We now ask at which biaxial strain in the (001) plane the volume per atom of Si2GeSn (Pmm2) reaches 24.99 Å³, to within 0.03 Å³, and we answer this with calculations using GFN1-xTB in tblite. In answering this, we are restricted to the settings at which a run can be made, namely 0, +0.75, +1.5 and +2.25 %.

Our first run is made at +0.75 % and returns 24.80 Å³.

To correct a value that is too low, we use the fact that stretching a crystal usually gives it more volume. It points to +1.5 % as the next setting, for which we find 24.93 Å³.

The direction was right and the step too short, so we continue to +2.25 % and find 25.06 Å³.

No available setting meets the target of 24.99 Å³. It lies between the results for +1.5 % and +2.25 %, which are neighbours, but both miss the tolerance. Of these, +1.5 % comes closest with 24.93 Å³, and linear interpolation places the target at about +1.85 %.